Here we search 9 crystals that contain sodium for a formation energy of −3.242 eV/atom, allowing 0.060 eV/atom. The calculations use PBE in VASP 6.6.1 and treat one candidate at a time.

Each candidate comes with a known mean atomic mass, listed here.

| candidate | structure | mean atomic mass (u) |
|---|---|---|
| KNaSb2O6 | R3 | 40.2 |
| NaBiS2 | R-3m | 74.0 |
| Na2PdAs2 | Cmcm | 60.4 |
| NaGa3 | Fm-3m | 58.0 |
| NaSr2CBr | P4mm | 58.0 |
| Na2PbO2 | C2/c | 57.0 |
| RbNa3Mg4F12 | Im-3m | 24.0 |
| NaGdGa6 | P4/mmm | 74.8 |
| K2Na2PBr | P4mm | 39.2 |

In earlier results for crystals that contain sodium, crystals whose mean atomic mass is higher mostly have a formation energy that is higher. This gives us a reasonable order in which to try the candidates.

1. Our starting candidate is NaGa3. Its formation energy turns out to be −0.009 eV/atom.
2. The result is above the target. We therefore choose a candidate with a lower mean atomic mass, namely RbNa3Mg4F12 at 24.0 u, and obtain −3.213 eV/atom.

The result lies within the tolerance, which makes this the crystal sought. No further candidates need to be checked.